### The pressure needed for a set bulk modulus of OsO2 (rutile)

Search over pressure for OsO2 (rutile), target bulk modulus 316.17 GPa within 1.00 GPa, using PET-OMAD-S in UPET 0.3.1. Runs are possible only at 0, 2.5, 5 and 7.5 GPa.

At 0 GPa the result is 289.13 GPa. Value too low at the extreme setting of the first run. That leaves settings on one side only. Next: 2.5 GPa, giving 298.97 GPa. A straight line through the last two results points to about 6.9 GPa. 7.5 GPa is the nearest setting and gives 315.80 GPa. This lies within tolerance. No further runs are needed.